# Steering Co3Cu5 (P-6m2) towards a target lattice parameter c through the pressure

We set out to find which pressure gives Co3Cu5 (P-6m2) a lattice parameter c of 7.0673 Å, within 0.0090 Å, by calculating with SevenNet-0 in SevenNet 0.13.0. Any answer has to come from a short list, since runs are available at 0, 4, 8 and 12 GPa and nowhere in between.

The opening run is made at 12 GPa and returns 7.0147 Å.

At this point the value is too low. It is well established that pressure usually shortens the lattice parameters, so 8 GPa is the sensible next step. It gives 7.0668 Å. Close enough to the target of 7.0673 Å, that result ends the search.